Which of these 12 crystals of space group Pmn2_1 has an effective hole mass of 1.20 mₑ, within 0.04 mₑ? Each candidate is calculated in turn, with rev-vdW-DF2 in Quantum ESPRESSO. Below is the minimum direct gap for each candidate, taken from earlier calculations.

| candidate | minimum direct gap (eV) |
|---|---|
| SnO | 2.081 |
| GeSnPI | 1.022 |
| GeSnPCl | 1.232 |
| SiPbS2F2 | 2.166 |
| W2TeSe3 | 1.002 |
| GeSnS2 | 1.147 |
| SiSnTe2F2 | 0.639 |
| SiSnSe2F2 | 1.485 |
| Mo2Se3S | 1.176 |
| Ge2PBr | 1.169 |
| SiSnS2F2 | 1.748 |
| WMoO6 | 2.181 |

In crystals of space group Pmn2_1, the effective hole mass is mostly larger where the minimum direct gap is larger. Earlier results show this, and we use it to choose.

For WMoO6, the first candidate, the calculation gives 1.82 mₑ. The result is above the target. So the next pick is SiSnSe2F2, with a smaller minimum direct gap of 1.485 eV. It gives 1.16 mₑ. The tolerance is met, so this is the crystal we wanted.